The aim is a mean nearest-neighbour distance of 2.4540 Å for Al2GaInSbAsP2 (Cm), within 0.0020 Å, and the biaxial strain in the (010) plane needed for it is determined by calculation (PET-OMat-S+D3(BJ), UPET). Only the settings -3, -2, -1 and 0 % are available for the runs.

A first run was made at 0 %, giving 2.4574 Å. The value obtained so far is too high. Since stretching a crystal usually moves its atoms apart, the next run is made with −1 %, which gives 2.4495 Å. Neither −1 % nor 0 % gives a result within the tolerance, although the target of 2.4540 Å lies between their results and no setting exists between them. The setting 0 % comes closest, with 2.4574 Å. A linear estimate puts the target at about −0.4 %.